The question is at which biaxial strain in the (010) plane the volume per atom of Si2GeO6 (C2) reaches 13.78 Å³, within 0.02 Å³. Calculations with PBE in GPAW 26.7.0 provide the answer. Calculations are available only at 0, +0.5, +1 and +1.5 %, so the search is confined to these settings.

Starting at 0 %, the calculation gives 13.66 Å³.
It is known that stretching a crystal usually gives it more volume. As the result so far was too low, the search continued with +1 %, yielding 13.89 Å³.
According to a linear estimate from the last two runs, the target lies near +0.52 %. At +0.5 %, the nearest setting available, the calculation yields 13.77 Å³.
This lies within the tolerance, and the search ended there.

A summary of every run described above, listed in chronological order, is provided in the table below.

| strain (%) | volume per atom (Å³) |
|---|---|
| 0 | 13.66 |
| 1 | 13.89 |
| 0.5 | 13.77 |